Matching a wanted effective hole mass within crystals that contain aluminium

The aim is to find which of 12 crystals that contain aluminium has an effective hole mass of 0.64 mₑ to within 0.07 mₑ. Candidates are taken one at a time and calculated with PBE in VASP.

We start from results that are already available. Earlier calculations give the following values of minimum direct gap for the candidates.

\begin{tabular}{lrr}
\hline
candidate & structure & minimum direct gap (eV) \\
\hline
Ti2AlPt2P & R3m & 0.66 \\
AlIn3AsP3 & R3m & 0.76 \\
YAlN2 & P4/mmm & 0.30 \\
Al4SbAs3 & Amm2 & 0.71 \\
Sc5AlN6 & P31m & 0.75 \\
Al4P3N & R3m & 0.41 \\
Na2ZrAlBO6 & R3m & 3.01 \\
LiAlF4 & R-3m & 6.81 \\
AlGa2N3 & Cm & 2.42 \\
Al3In2As4P & Cm & 0.85 \\
Al3BN4 & P3m1 & 4.20 \\
YAlGa4N6 & P3m1 & 1.78 \\
\hline
\end{tabular}

Earlier results suggest a useful rule for crystals that contain aluminium: those with a larger minimum direct gap mostly have a larger effective hole mass. The search followed this rule. First we calculate YAlN2 and obtain 0.18 mₑ. The result is below the target. We therefore pick YAlGa4N6, whose minimum direct gap is larger at 1.78 eV, and obtain 0.61 mₑ. This is the crystal we were looking for, so the search ends here.